This brief looks among 11 crystals that contain lanthanum for one with a density of 4.33 g/cm³, with a tolerance of 0.10 g/cm³. Runs use PET-OMAD-S in UPET, one candidate at a time.

Known values of the mean atomic mass for the candidates:

<table>
<tr><th>candidate</th><th>mean atomic mass (u)</th></tr>
<tr><td>LaZnPO (P4/nmm)</td><td>63</td></tr>
<tr><td>LaAlH6 (R-3m)</td><td>21</td></tr>
<tr><td>La4PS3 (Pm-3m)</td><td>85</td></tr>
<tr><td>Cs2LiLaCl6 (Fm-3m)</td><td>62</td></tr>
<tr><td>La2BeSb2Te (P-6m2)</td><td>110</td></tr>
<tr><td>La3BePS4 (P-43m)</td><td>65</td></tr>
<tr><td>La4PSe3 (Pm-3m)</td><td>103</td></tr>
<tr><td>KLaTi2O6 (P4/mmm)</td><td>37</td></tr>
<tr><td>RbLaCl4 (R-3m)</td><td>61</td></tr>
<tr><td>CaLa2Hf (P-3m1)</td><td>124</td></tr>
<tr><td>LaCdGe (P6_3mc)</td><td>108</td></tr>
</table>

Earlier results for crystals that contain lanthanum show that those with a higher mean atomic mass mostly have a higher density. I use this to guide the choice.

The first candidate is Cs2LiLaCl6, and its density comes out as 3.49 g/cm³.

Too low. I pick La4PS3, with a higher mean atomic mass of 85 u, and get 5.64 g/cm³.

The linear estimate from the last two runs is a mean atomic mass near 71 u. The closest remaining candidate is La3BePS4, at 65 u. It gives 4.34 g/cm³.

This crystal meets the target, which ends the search after three runs.